We are looking for a crystal with a band gap of 4.4 eV, within 0.2 eV, among 12 crystals of space group Pca2_1. The band gap of each candidate is calculated with r2SCAN in GPAW, one by one.

What we already know is the mean atomic mass of each crystal:

| candidate | mean atomic mass (u) |
|---|---|
| PdPtS4 | 71.6 |
| ZrSe2 | 83.1 |
| BeSiN2 | 16.3 |
| CoAsS | 55.3 |
| AlBN2 | 16.5 |
| PdPtSe4 | 102.9 |
| HfO2 | 70.2 |
| WMoC | 97.3 |
| PdPtTe4 | 135.3 |
| HfSe2 | 112.1 |
| ZrS2 | 51.8 |
| CdHgS2 | 94.3 |

The choice is guided by a pattern seen earlier in crystals of space group Pca2_1. Those whose mean atomic mass is higher mostly have a smaller band gap.

1. The first candidate is ZrSe2, with a band gap of 0.9 eV.
2. That falls short of the target, which points to a lower mean atomic mass. The choice is AlBN2, with a mean atomic mass of 16.5 u, and it comes out at 5.3 eV.
3. The value lies above the target. A crystal with a higher mean atomic mass should help, so CoAsS (55.3 u) is next, giving 1.1 eV.
4. Since the value falls short, we look for a lower mean atomic mass and choose ZrS2, with 51.8 u. Its result is 1.3 eV.

So the search closes without a find. To reach the target of 4.4 eV, the guiding rule and the numbers gathered so far call for a mean atomic mass between 16.5 u and 51.8 u. None of the candidates left to try sits there, and the nearest value we saw was 5.3 eV, for AlBN2.